At which biaxial strain in the (001) plane does the minimum optical phonon frequency of Si (I4_1/amd) come to 146.86 cm⁻¹, within 0.90 cm⁻¹? I settle this with PET-OMAD-S calculations in UPET 0.3.1. The protocol allows runs at -1, 0, +1 and +2 % and at no other settings.

I begin with a run at 0 % and obtain 139.30 cm⁻¹. The value is too low, but I do not yet know the direction. At +1 %, I obtain 133.14 cm⁻¹.

From a straight line through the last two results, I expect the target near −1.2 %. At −1 %, the nearest setting I can use, the result is 146.24 cm⁻¹. This is within the tolerance, so I stop here.